We want to find the share of Al replaced by Ga at which the formation energy of Sc4Al3InN8 (P2/m) reaches -1.1072 eV/atom, within 0.0200 eV/atom. To answer this, we run calculations with PBEsol in the unnamed plane-wave code. Our runs are limited to the settings 0, 33.3, 66.7 and 100 %.

The first run, at 0 %, gives -1.3741 eV/atom. I start at one end of the range, and the result falls short. This leaves settings on one side only. With 66.7 %, the value becomes -1.1162 eV/atom. The result falls within the tolerance, so no further run is needed.